Which of 10 crystals of space group I-4 that contain selenium has a band gap of 1.9 eV, within 0.1 eV? I calculate the band gap one candidate at a time with HSE06@PBE in GPAW 26.7.0. I used structures that had already been relaxed with r2SCAN.

Below, I list the known mean atomic mass of every candidate.

```
candidate	mean atomic mass (u)
ZnGePbSe4	94.4
ZnAlGaSe4	68.3
AlGaCdSe4	75.0
ZnAl2Se4	62.2
ZnSnPbSe4	101.0
GaInCdSe4	87.5
Al2CdSe4	68.9
Ga2CdSe4	81.1
In2CdSe4	94.0
ZrSnSe4	87.6
```

Guide for the choice: in earlier results for crystals of space group I-4 that contain selenium, crystals with a higher mean atomic mass have mostly had a smaller band gap. I start with ZnGePbSe4, which gives 1.1 eV. The result is below the target. Next is Ga2CdSe4, whose mean atomic mass is lower at 81.1 u. It gives 2.3 eV. Fitting a straight line to the last two results gives a mean atomic mass of about 85.5 u. The nearest candidate left is GaInCdSe4, at 87.5 u, which gives 1.9 eV. That puts it within the tolerance of the target, so this is the crystal sought, found after three runs.